For LaP (rock salt), which pressure gives an entropy at 298 K of 31.51 J/(K·mol of atoms) within 0.10 J/(K·mol of atoms)? Calculations with PBEsol in Quantum ESPRESSO decide. The admissible settings are 0, 2, 4, 6 and 8 GPa, and no others.

First result, at 0 GPa, is 33.58 J/(K·mol of atoms). Since the first run already sat at an end of the range and came out too high, every remaining candidate lies on one side of it. Next: 2 GPa. Result: 32.79 J/(K·mol of atoms).

A straight line through the last two runs reaches the target at about 5.2 GPa. The nearest available setting is 6 GPa, which gives 31.51 J/(K·mol of atoms). The result lies within the tolerance around the target 31.51 J/(K·mol of atoms). The search stops after three runs.